Finding the pressure that gives LiNbO3 (R-3c) a chosen minimum direct gap

Our task is to find the pressure at which LiNbO3 (R-3c) has a minimum direct gap of 2.73 eV, within 0.01 eV. Calculations with PBEsol, run in ABINIT 10.8.3, will answer it. The choice is restricted to 0, 4, 8 and 16 GPa, since these are the only settings at which a run can be made.

At 4 GPa, the starting point, the result is 2.70 eV. The value is too low, but from one run we cannot tell the direction. So we try 8 GPa, which gives 2.74 eV. This result lies within the tolerance, which completes the search. An exact value of 2.73 eV would lie, by interpolation, at about 7.00 GPa.